## The maximum zone-centre phonon frequency without LO shift of crystals that contain aluminium: locating a match

The task: find, among 13 crystals that contain aluminium, a crystal whose maximum zone-centre phonon frequency without LO shift equals 235.0 cm⁻¹ to within 20.0 cm⁻¹. MACE-MPA-0 calculations in MACE 0.3.16 handle one candidate at a time.

We start from the known mean atomic mass of all candidates:

| candidate | structure | mean atomic mass (u) |
|---|---|---|
| MgAl3GaCdO8 | R3m | 30 |
| Al4BiSb3 | Pmm2 | 85 |
| ScAlGaN3 | P3m1 | 31 |
| HfTiAl4C5 | R3m | 36 |
| Al3CoNiRu | P4mm | 50 |
| TaAl2N3O | Immm | 42 |
| Al4BiSbAs2 | R3m | 74 |
| AlAu | Fd-3m | 112 |
| LuScAl2O6 | P4/mmm | 37 |
| Gd2AlGaO6 | R-3 | 51 |
| Al2SeO2 | I4/mmm | 33 |
| TaAlCo | Cmmm | 89 |
| Al5NiCuPt2 | P3m1 | 72 |

Earlier results for crystals that contain aluminium show that those with a higher mean atomic mass mostly have a lower maximum zone-centre phonon frequency without LO shift. We use this to guide the choice.

First we compute HfTiAl4C5 and find a maximum zone-centre phonon frequency without LO shift of 719.8 cm⁻¹.

That is too high, so we take a crystal with a higher mean atomic mass: TaAlCo, with 89 u. It gives 335.4 cm⁻¹.

A straight line through the last two results places the target at a mean atomic mass of about 103 u. Among the remaining candidates, AlAu comes nearest, with 112 u, and gives 229.1 cm⁻¹.

This meets the target 235.0 cm⁻¹, so this crystal is the one we look for. The search ends after three runs.